Using LDA in GPAW 26.7.0, I searched for the biaxial strain in the (0001) plane at which NbV2N3 (P-6) has a volume per atom of 9.75 Å³, within 0.02 Å³. Calculations are possible at 0, +0.75, +1.5 and +2.25 % only, and at no other setting.

A first calculation at +2.25 % gives 9.98 Å³. The current value is too high. From physics, stretching a crystal usually gives it more volume. The next setting is therefore +1.5 %, and there the value is 9.87 Å³.

A straight line through the two latest runs points to about +0.68 %. The nearest available setting is +0.75 %, where I obtained 9.75 Å³. This is within the tolerance, so I ended the search here.